The question addressed here is at which share of Ga replaced by Al the transverse speed of sound of GaSb (zinc blende) comes to 2.58 km/s within 0.01 km/s. Calculations with PET-OMat-S in UPET 0.3.1 provide the answer. Runs can be carried out at 0, 25, 50, 75 and 100 %, and at no other setting.

At 25 %, the initial run gives 2.46 km/s. The result lies below the target. Since one run alone does not indicate the direction, a second run follows at 50 %, giving 2.51 km/s. A linear estimate from the last two results places the target near 85 %. The closest setting available, 75 %, yields 2.57 km/s. The target of 2.58 km/s is thereby met within the tolerance, and the search ends after three runs.